One of 9 crystals of space group P-3m1 with a bulk modulus of 169.25 GPa, within a tolerance of 6.00 GPa, is sought. The candidates are calculated in turn with MACE-MPA-0, using MACE 0.3.16.

The table below lists the mean nearest-neighbour distance of the candidates, as obtained in earlier calculations.

| candidate | mean nearest-neighbour distance (Å) |
|---|---|
| Mn3CdTe4 | 2.92 |
| MnFe3Co2 | 2.46 |
| ScGa2InO6 | 2.00 |
| CsAu3Se2 | 2.72 |
| Ba2Sr7 | 4.16 |
| Ti5NbN6 | 2.12 |
| LiMg3Au2 | 2.80 |
| AlGaHg2O4 | 2.10 |
| ScIn3O6 | 2.15 |

The choice is guided by a trend seen in earlier results for crystals of space group P-3m1: among them, a larger mean nearest-neighbour distance mostly goes with a lower bulk modulus.

As the first candidate, Ba2Sr7 is taken. Its bulk modulus comes out as 11.20 GPa. A crystal with a smaller mean nearest-neighbour distance is needed because the last value is too low. The choice falls on Mn3CdTe4 (mean nearest-neighbour distance 2.92 Å), which gives 42.47 GPa. To raise the result, a crystal with a smaller mean nearest-neighbour distance is required, and ScGa2InO6, with 2.00 Å, is selected. It gives 166.18 GPa. The target of 169.25 GPa is met within the tolerance, and the search among the crystals ends here.